Using VASP 6.6.1 with PBEsol, we searched for the biaxial strain in the (010) plane that brought the density of PbSnS2 (Cm) to 6.696 g/cm³, within a tolerance of 0.020 g/cm³. Only the settings -4.5, -3, -1.5 and 0 % were available for the calculations.

At 0 %, the initial run resulted in 6.561 g/cm³.

It is known that stretching a crystal usually lowers its density. As the current value was too low, -1.5 % was tried next and yielded 6.685 g/cm³. With this value within the tolerance, the search ended.